Matching a wanted maximum atomic spin moment within a set of films with (001) faces

Among 10 films with (001) faces, a crystal with a maximum atomic spin moment of 2.811 μB, within 0.090 μB, is sought. The candidates are calculated individually with PBE in GPAW with local orbitals.

The density of states near the Fermi level of each candidate is known from earlier calculations and is listed below.

| candidate | crystal structure | film | DOS within 0.2 eV of the Fermi level (states/eV per atom) |
|---|---|---|---|
| Mn2As(001) | P4/nmm | 6.3 Å | 1.2 |
| Fe2CuAuP2(001) | – | 8 Å, P at the surface | 1.1 |
| MnSi(001) | P2_13 | 4.5 Å | 0.6 |
| GaMo4S8(001) | F-43m | 14.7 Å | 0.5 |
| Fe2CuAuBi2(001) | – | 8 Å, Bi at the surface | 1.1 |
| Co2Ir(001) | C2/c | 4.2 Å | 1.3 |
| Fe2CuAuSb2(001) | – | 8 Å, Sb at the surface | 1.1 |
| Co3Se4(001) | C2/m | 5.4 Å | 0.9 |
| Fe(001) | bcc | 5.7 Å | 1.4 |
| CoCu2(001) | I4/mmm | 5.6 Å | 0.9 |

Previous calculations on films with (001) faces show that a larger maximum atomic spin moment is mostly found together with a higher density of states near the Fermi level. The next candidate is chosen with this in mind.

1. Co2Ir(001) is calculated first. Its maximum atomic spin moment is 1.825 μB.
2. The result is too low, so a crystal with a higher density of states near the Fermi level is taken next: Fe(001), with a density of states near the Fermi level of 1.4 states/eV per atom. It gives 2.830 μB.

This crystal therefore meets the requirement, and the search concludes after two runs.